Using mBJ calculations in VASP 6.6.1, one crystal at a time, we look among 13 crystals that contain beryllium for an effective hole mass of 1.762 mₑ, within 0.060 mₑ. Before these calculations, the structures were relaxed with PBEsol, a different method. We start from what earlier calculations have already established, namely the band gap of each candidate, given in the table that follows.

| candidate | structure | band gap (eV) |
|---|---|---|
| LiBeP | P4/nmm | 1.836 |
| ZnBe3Se2S2 | P3m1 | 4.141 |
| ZnBe6CdO8 | Imm2 | 4.551 |
| MgBeSe2 | P3m1 | 3.817 |
| BeGeAsP | I2_12_12_1 | 1.291 |
| ZnBeGe2As2P2 | C2 | 1.354 |
| LiBeSb | P4/nmm | 1.044 |
| BeTe | zinc blende | 2.642 |
| KBe2BO3F2 | R32 | 10.124 |
| BeCd2Se3 | I-4m2 | 2.320 |
| ZnBeTeSe | P3m1 | 2.561 |
| BeCdF4 | Cmmm | 7.082 |
| Zn2BeSeS2 | P3m1 | 3.349 |

Earlier results for crystals that contain beryllium show that those with a larger band gap mostly have a larger effective hole mass, and we use this to guide the choice among the candidates. Beginning with BeGeAsP, we find 0.257 mₑ. Since the result is too low, we choose ZnBe6CdO8, whose band gap of 4.551 eV is larger. The calculation gives 1.775 mₑ. This is the crystal we were looking for, and it took two runs to find it.